The pressure of TiAl (P4/mmm) should come to 2.4 GPa, within 0.2 GPa. I searched for the uniaxial strain along z that does this, using PBEsol in the unnamed plane-wave code. Keep in mind that the settings are limited to -3, -2.5, -2, -1.5, -1, -0.5, +0.5, +1, +1.5, +2, +2.5 and +3 %.

I started at -1 %. That gave 1.2 GPa.

So far the value is too low. Since stretching a crystal lowers the pressure in it, the next setting should be -2 %. It gives 2.5 GPa.

This lies within the tolerance of the target. The search took two runs.